**A screen of crystals of space group Cc for a chosen minimum optical phonon frequency**

Among 14 crystals of space group Cc, we looked for one with a minimum optical phonon frequency of 128.0 cm⁻¹, within 4.0 cm⁻¹. The minimum optical phonon frequency was calculated with MACE-MPA-0 in MACE, candidate by candidate. The table shows the bulk modulus of the candidates, as found in earlier calculations.

```
candidate  bulk modulus (GPa)
Zn4GeS6                 46.53
SrGa2O4                 64.81
Ca2MgTe3                30.05
GeSe4C                  12.87
Mg2HfSiO6              100.45
Nb2AsP                 196.83
Ca2MgS3                 42.62
Ge2PNO                  50.41
YAlO3                   70.26
Ag2PbTe3                34.77
Mg2SiGeO6              101.01
SiSnN2O                 70.27
VMnPN                  125.57
Si3Ge3N8               181.52
```

We relied on a trend seen in crystals of space group Cc. Where the bulk modulus was higher, the minimum optical phonon frequency was mostly higher too. The next candidate was picked on that basis.

First came SrGa2O4. Its minimum optical phonon frequency was 60.3 cm⁻¹. The value fell short, so we moved to a higher bulk modulus. Si3Ge3N8, at 181.52 GPa, gave 128.1 cm⁻¹. That result lay within the tolerance. This was the crystal looked for, found after two runs.